Setting the minimum direct gap of AlBPN (P3m1) by adjusting the biaxial strain in the (0001) plane

Which biaxial strain in the (0001) plane brings the minimum direct gap of AlBPN (P3m1) to 1.254 eV, within 0.005 eV? PBEsol calculations in Quantum ESPRESSO 7.5 give the answer. Runs are possible only at 0, +0.8, +1.6 and +2.4 %.

At +0.8 %, the first run gives 1.228 eV.

Too low. One run gives no direction, so the second is at 0 %, giving 1.253 eV. This meets the target of 1.254 eV within tolerance, and no further runs are needed.